### The biaxial strain in the (0001) plane that gives BN (P6_3/mmc) a chosen maximum zone-centre phonon frequency without LO shift

The question here is at which biaxial strain in the (0001) plane the maximum zone-centre phonon frequency without LO shift of BN (P6_3/mmc) reaches 1273 cm⁻¹, within 6 cm⁻¹. It is answered with rVV10 calculations in the unnamed code. For this question the available runs cover -1, -0.5, 0, +0.5 and +1 % only.

The opening run is made at -0.5 % and comes out at 1358 cm⁻¹. The result is above what is sought. To learn which way the setting should change, a second calculation is done at 0 %, which gives 1330 cm⁻¹. Taking a straight line through the previous two runs, the target falls at about +1.02 %, and the closest setting that can be used, +1 %, produces 1275 cm⁻¹. The result lies within the allowed deviation from the target, so the search ends after three runs.